This record asks which of 12 crystals that contain sulfur has a density of 5.1 g/cm³, to within 0.1 g/cm³. The density is calculated for one candidate at a time with PBEsol+U in VASP 6.6.1.

For reference, the mean atomic mass of every candidate is given below.

| candidate | structure | mean atomic mass (u) |
|---|---|---|
| ZnAg2SiSe2S2 | C2 | 66.41 |
| Mg3Zn3SeS5 | P3m1 | 42.36 |
| HgPbS2 | P3m1 | 117.98 |
| GaCuSeS | Cc | 61.08 |
| CdS | wurtzite | 72.23 |
| Hg2SeS | P3m1 | 128.05 |
| CaSO4 | F-43m | 22.69 |
| Cd2SeS | P3m1 | 83.96 |
| TiCdSb2S6 | R3 | 59.62 |
| ZnAu2SiSe2S2 | C2 | 88.68 |
| Eu2TeS | P4/mmm | 115.90 |
| Zn5CdS6 | P3m1 | 52.64 |

Among crystals that contain sulfur, a higher mean atomic mass has mostly gone with a higher density in earlier results. The search used this as a guide.

The search begins with ZnAu2SiSe2S2, whose density comes out at 6.9 g/cm³.

As the result exceeds the target, the next candidate has a lower mean atomic mass. TiCdSb2S6 (59.62 u) yields 4.5 g/cm³.

On a linear estimate the target corresponds to a mean atomic mass of about 66.88 u. Among those left, ZnAg2SiSe2S2 lies closest with 66.41 u. Its result is 5.1 g/cm³.

As this is close enough to the target of 5.1 g/cm³, no further crystals were examined.